This page tracks a search for the strain along [100] under uniaxial stress that brings the volume per atom of TiPd (Pmma) to 14.950 Å³ within 0.007 Å³, with each run done in the unnamed code at the PBEsol level. Only the settings -3.6, -2.4, -1.2 and 0 % are available for runs, so the search is limited to these.

At 0 %, the first calculation yields 15.093 Å³. Our current value is too high. Physics points the way here: stretching a crystal usually gives it more volume. Following that, we moved to -1.2 % and obtained 15.044 Å³.

Fitting a straight line through the two most recent results gives about -3.5 %, and the nearest setting, -3.6 %, yields 14.946 Å³. This is within the tolerance, so -3.6 % is the answer, with a value of 14.946 Å³.

The table below lists every run described above, in the order they were carried out.

```
strain (%),volume per atom (Å³)
0,15.093
-1.2,15.044
-3.6,14.946
```